Search over pressure for a specified mean nearest-neighbour distance of GePb5C4 (R3m)

At what pressure does GePb5C4 (R3m) have a mean nearest-neighbour distance of 2.316 Å, within 0.001 Å? This is determined by calculation, using PBEsol in VASP. Runs are limited to 0, 0.5, 1, 1.5 and 2 GPa, and no intermediate settings are available.

We began at 1.5 GPa, which gives 2.319 Å.

With the current result too high, the search moves to 2 GPa, because pressure usually brings the atoms closer together. The new value is 2.315 Å. This meets the target of 2.316 Å within tolerance. The search is complete after two runs.